The target is a film height of 3.18 Å for ReMoS4 (single layer), within 0.01 Å. We calculate with PBE in VASP to locate the biaxial strain in its plane that gives it. Runs are available at -1.6, -0.8, 0, +0.8 and +1.6 % and at no other setting.

The first run, at −1.6 %, gives 3.33 Å. With the first run at an end setting already too high, the search continues in the one direction left open. It tries −0.8 % and obtains 3.30 Å. A straight line through the last two runs reaches the target at about +2.40 %. The nearest available setting, +1.6 %, gives 3.18 Å. The value is close enough to the target, so the search concludes after three runs.